We ask at which share of W replaced by La the lattice parameter a of W (bcc) reaches 3.20 Å within 0.01 Å, and answer this with HSE03 calculations in the unnamed code. We compute this quantity only at 0, 3.12, 6.25 and 12.5 %.

We start at 12.5 % and obtain 3.23 Å. Because the first run sits at an extreme setting and its value exceeds the target, every remaining candidate lies on one side. The next run uses 6.25 % and yields 3.20 Å. With this value inside the tolerance around the target of 3.20 Å, the search concludes.